### Biaxial strain in the (0001) plane as a means of setting the density of GaAlN2 (R3m)

Calculations with LDA in CP2K 2026.2 are used to locate the biaxial strain in the (0001) plane at which the density of GaAlN2 (R3m) reaches 4.761 g/cm³ to within 0.010 g/cm³. Runs are limited to 0, +1, +2 and +3 %, and no intermediate settings are available.

A first calculation is made at 0 % and gives 4.839 g/cm³.

Physically, stretching a crystal usually lowers its density. As the value so far is too high, the next run was made with +1 %, which yields 4.763 g/cm³.

The result is within the tolerance of the target value, so no further runs are needed.